# Which of the crystals that contain gallium has the wanted effective electron mass

The question is which of 8 crystals that contain gallium has an effective electron mass of 0.32 mₑ to within 0.01 mₑ. The effective electron mass is obtained candidate by candidate from LDA calculations in VASP. The calculations use crystal structures that had already been relaxed with another method, HSE06. Each candidate has already had its band gap calculated, and these earlier results are summarised below.

| candidate | structure | band gap (eV) |
|---|---|---|
| LaGaO3 | R-3c | 3.643 |
| LuGaO3 | R-3c | 3.836 |
| Al2GaCd3Sb3Te3 | Cm | 0.433 |
| GaBiTeO6 | P312 | 2.357 |
| LaLuGa2O6 | R32 | 3.715 |
| TaGaO4 | P2/c | 3.450 |
| SrAlGaSe4 | P4/nbm | 1.669 |
| Zn2GaNO2 | Cmc2_1 | 1.115 |

To decide which candidate to try, we rely on earlier results for crystals that contain gallium, in which those with a larger band gap mostly also have a larger effective electron mass.

The first candidate is LuGaO3, whose effective electron mass comes out at 0.38 mₑ. Since the result is above the target, we turn to a crystal with a smaller band gap, namely TaGaO4 (3.450 eV). It gives 0.91 mₑ. With TaGaO4, the value moved away from the target instead of towards it, which shows that the band gap is not the only factor. We continue the search. Since the result is above the target, we turn to a crystal with a smaller band gap, namely Al2GaCd3Sb3Te3 (0.433 eV). It gives 0.04 mₑ. The linear estimate from the last two results is a band gap of roughly 1.404 eV. Among those left, SrAlGaSe4, at 1.669 eV, is nearest, and its calculation gives 0.32 mₑ. The search is thus finished after four runs, since this crystal is the one we set out to find.